The task is to find, among 8 crystals of space group C222, one with a minimum direct gap of 0.856 eV, give or take 0.100 eV. Candidates are calculated one by one with LAK in VASP. The crystal structures had already been relaxed with PBE before these calculations were made.

The candidates and their known values of mean atomic mass are these:

| candidate | mean atomic mass (u) |
|---|---|
| Zr2HfTiS8 | 55.4 |
| HfTiGe2O8 | 41.6 |
| AlGaIn4As6 | 83.8 |
| Zr2GeO6 | 39.0 |
| Sn2Se6C | 80.4 |
| Ti2GeO6 | 29.4 |
| AlIn4BAs6 | 78.9 |
| ZrHfTi2O8 | 41.1 |

Previous results for crystals of space group C222 suggest a useful rule: where the mean atomic mass is higher, the minimum direct gap is mostly smaller. The search makes use of this. For Sn2Se6C, the first crystal calculated, the minimum direct gap is 0.164 eV. The last result is too low. Going to a lower mean atomic mass means Zr2HfTiS8, with 55.4 u, and its result is 0.554 eV. Joining the last two results with a straight line gives a mean atomic mass of about 36.0 u for the target, and among the remaining crystals Zr2GeO6 (39.0 u) lies nearest. Its result is 4.706 eV. Since the value is above the target, a crystal with a higher mean atomic mass comes next. HfTiGe2O8, whose mean atomic mass is 41.6 u, yields 3.470 eV. The search ends here without a match. Judging by the results so far and the rule that steered the search, the crystal we are after should have a mean atomic mass between 41.6 u and 55.4 u, yet none of the candidates still untried falls in that window. The nearest result came from Zr2HfTiS8, at 0.554 eV.